# Screening crystals that contain lead by Fermi velocity

Using PBEsol in GPAW 26.7.0, we searched among 10 crystals that contain lead for one whose Fermi velocity is 10.60 ×10⁵ m/s, allowing a deviation of 0.20 ×10⁵ m/s, and calculated the candidates one by one. The mean nearest-neighbour distance of each candidate is known from earlier calculations and is listed in the table below.

| candidate | structure | mean nearest-neighbour distance (Å) |
|---|---|---|
| MgPb | NiAs type | 3.031 |
| PbS | P4_2/mmc | 2.786 |
| HgPbSeS | P4/mmm | 2.872 |
| NaPb | P4/mmm | 3.369 |
| CuPbS2 | P4/mmm | 2.644 |
| RuPbP2 | R3m | 2.340 |
| GePb2C | R3m | 2.408 |
| CdPbSeS | P4/mmm | 2.865 |
| VCo2Pb | Heusler | 2.615 |
| ZnPbSeS | P4/mmm | 2.789 |

For crystals that contain lead, previous results indicate that the Fermi velocity tends to be higher where the mean nearest-neighbour distance is larger, and the choice of the next candidate followed this trend.

1. Our starting point was CdPbSeS, for which the calculation gave 6.81 ×10⁵ m/s.
2. As that fell short of the target, NaPb followed, a crystal with a larger mean nearest-neighbour distance (3.369 Å), and it gave 10.67 ×10⁵ m/s.

The target of 10.60 ×10⁵ m/s is therefore met by NaPb, with a value of 10.67 ×10⁵ m/s, and two runs were needed to find it.